Here the question is which of 12 crystals that contain bismuth reaches a maximum zone-centre phonon frequency without LO shift of 1090 cm⁻¹, give or take 20 cm⁻¹. The maximum zone-centre phonon frequency without LO shift is computed for one candidate at a time, with SevenNet-l3i5 in SevenNet.

For all candidates, the mean atomic mass is known in advance:

```
candidate    structure  mean atomic mass (u)
Li2BiSbO4         Pmma                 51.08
LiBiO3            R-3c                 52.78
InBiF4            Cmmm                 66.63
TaSn2BiO6        Fm-3m                 72.33
Pd3Bi2Te2         R-3m                141.77
LiZr2BiO6       P4/mmm                 49.44
Al4GaBi3O12         R3                 49.83
Al3BiO6             Pm                 38.59
LaAl2BiO6        I-42m                 49.78
Na3Bi         P6_3/mmc                 69.49
LuScBi2O6         P3m1                 73.39
CoAgBi4         P2_1/c                167.12
```

The choice is guided by earlier results for crystals that contain bismuth, in which a higher mean atomic mass mostly goes with a lower maximum zone-centre phonon frequency without LO shift. The search begins with LaAl2BiO6, for which the maximum zone-centre phonon frequency without LO shift is 717 cm⁻¹. Since the result is below the target, the next candidate should have a lower mean atomic mass. We choose Al3BiO6 (38.59 u), which gives 1083 cm⁻¹. The result is within the tolerance, so this is the crystal we were looking for.